A maximum zone-centre phonon frequency without LO shift of 789.33 cm⁻¹ is wanted, within 20.00 cm⁻¹. The candidates are 17 crystals that contain hafnium. Each is calculated in turn, with MACE-MPA-0+D3(BJ) in MACE. For each candidate, volume per atom has already been calculated. The results are given in the table.

```
candidate           volume per atom (Å³)
BaCaHf2O6 (I-42m)                   13.8
Hf3PtSe5S3 (P3m1)                   22.5
BaSc2HfO6 (R32)                     13.2
CaZrHfPbO6 (I-4)                    13.6
SrSc2HfO6 (P4/mmm)                  12.7
Hf3Si3N8 (P-6)                      13.1
Hf3Se2S4 (Cm)                       22.3
Ba3HfTi2O9 (Amm2)                   13.7
HfCdCl6 (R3)                        27.0
ZrHf2Ti2S10 (C2)                    20.6
HfSn3S8 (C2/m)                      22.1
Hf3TiSe8 (P-4m2)                    22.3
BaHfP2O8 (P-3m1)                    15.2
HfIn2GeO7 (Cm)                      14.3
ZrHfSeS3 (P3m1)                     22.4
LiHf2BiO6 (C2/m)                    15.3
HfSnSe2S2 (P3m1)                    23.4
```

It has been found for crystals that contain hafnium that, where the volume per atom is larger, the maximum zone-centre phonon frequency without LO shift is mostly lower. This guides the search.

The first candidate is HfCdCl6. Its maximum zone-centre phonon frequency without LO shift comes out as 312.05 cm⁻¹.

Too low a value is found. Next comes ZrHf2Ti2S10, whose volume per atom is smaller, at 20.6 Å³. The result is 339.73 cm⁻¹.

The result is too low. A smaller volume per atom is therefore sought. Hf3Si3N8 is chosen (13.1 Å³), and it gives 821.30 cm⁻¹.

From a straight line through the last two results, about 13.6 Å³ is expected for the volume per atom. CaZrHfPbO6 is nearest among those left, with 13.6 Å³. It gives 787.20 cm⁻¹.

This crystal meets the requirement. The search is finished after four runs.